The target is a maximum zone-centre phonon frequency without LO shift of 507.2 cm⁻¹, within 10.0 cm⁻¹. The candidates are 10 crystals that contain hafnium. They are calculated one after the other with SevenNet-l3i5 in SevenNet.

The table lists the mean atomic mass of each candidate, which is already known:

```json
[
  {"candidate": "HfSiSn2O8", "structure": "P2/m", "mean atomic mass (u)": 48},
  {"candidate": "Hf2SiSnO8", "structure": "I-4m2", "mean atomic mass (u)": 53},
  {"candidate": "HfB", "structure": "rock salt", "mean atomic mass (u)": 95},
  {"candidate": "HfSiO4", "structure": "F-43m", "mean atomic mass (u)": 45},
  {"candidate": "ZrHf2Pb3O9", "structure": "P4/mmm", "mean atomic mass (u)": 81},
  {"candidate": "CaHfCuO4", "structure": "I4mm", "mean atomic mass (u)": 49},
  {"candidate": "HfNb2Mo2N5", "structure": "I4mm", "mean atomic mass (u)": 63},
  {"candidate": "ZrHfCd2O6", "structure": "P4/mmm", "mean atomic mass (u)": 59},
  {"candidate": "Sr3ZrHfO7", "structure": "I4mm", "mean atomic mass (u)": 54},
  {"candidate": "Hf2GeO6", "structure": "Immm", "mean atomic mass (u)": 58}
]
```

For crystals that contain hafnium, mean atomic mass and maximum zone-centre phonon frequency without LO shift mostly move in opposite directions in earlier results. A higher mean atomic mass thus points to a lower maximum zone-centre phonon frequency without LO shift. This rule is limited to crystals that contain hafnium.

The first candidate is ZrHf2Pb3O9. Its maximum zone-centre phonon frequency without LO shift comes out at 716.8 cm⁻¹. Too high. Next comes HfB, whose mean atomic mass is higher at 95 u. Its result is 502.7 cm⁻¹. This crystal is the one we were looking for. The search ends after two runs.